### The minimum direct gap of Al2GaInN4 (P-42m) as a function of the strain along [001] under uniaxial stress

To find out at which strain along [001] under uniaxial stress the minimum direct gap of Al2GaInN4 (P-42m) equals 3.145 eV to within 0.006 eV, a series of HSE06@PBE calculations was run in GPAW. The crystal structures used here had already been relaxed with PBEsol before these calculations were carried out. Only the settings -1.6, -0.8, 0, +0.8 and +1.6 % were available for the runs.

The search begins at 0 %, where the result is 3.117 eV. As the value so far is too low and one run gives no direction, a second calculation at -1.6 % was carried out, with the result 3.169 eV. Drawing a straight line through the last two results, the target would be reached at about -0.86 %. The closest setting available is -0.8 %, and it gives 3.145 eV. As this falls within the allowed deviation from 3.145 eV, the search stopped here, having taken three runs in total.